Search among crystals that contain tin for a target minimum direct gap

This section searches 12 crystals that contain tin for a minimum direct gap of 0.882 eV, within 0.070 eV. Each candidate is calculated in turn with r2SCAN+rVV10 in VASP. Atomic positions and cells were relaxed beforehand with PBE+D3(BJ).

The mean atomic mass is known for all candidates. The table lists it.

| candidate | structure | mean atomic mass (u) |
|---|---|---|
| ZrSn4Se2S8 | P3m1 | 65.37 |
| SnPbBiP | R3m | 141.47 |
| ZrHfSnS6 | P3m1 | 64.53 |
| SnSeS | P6_3mc | 76.58 |
| GeSnSe2S2 | Pm | 68.90 |
| HfTiSn3Se5S5 | P3m1 | 75.84 |
| SnS2 | CdI2 type | 60.94 |
| GeSnF8 | C2/m | 34.33 |
| PtSn2SeS5 | P3m1 | 74.64 |
| ZrSn4Se10 | P-3m1 | 90.38 |
| PtSnSe2S2 | Pm | 89.31 |
| CdSnO2 | P2_1/m | 65.78 |

The choice of candidates is guided by earlier results. For crystals that contain tin, those with a higher mean atomic mass mostly have a smaller minimum direct gap. SnS2 is calculated first. It gives 2.154 eV. This result is too high. A crystal with a higher mean atomic mass is therefore next. This is PtSnSe2S2, with a mean atomic mass of 89.31 u. It gives 0.745 eV. This result is too low. A crystal with a lower mean atomic mass is therefore next. This is SnSeS, with a mean atomic mass of 76.58 u. It gives 1.181 eV. This search found no crystal that meets the target of 0.882 eV. After three runs, the expected mean atomic mass lies between 76.58 u and 89.31 u. None of the candidates not yet tried has a value there. The closest result came from PtSnSe2S2, at 0.745 eV.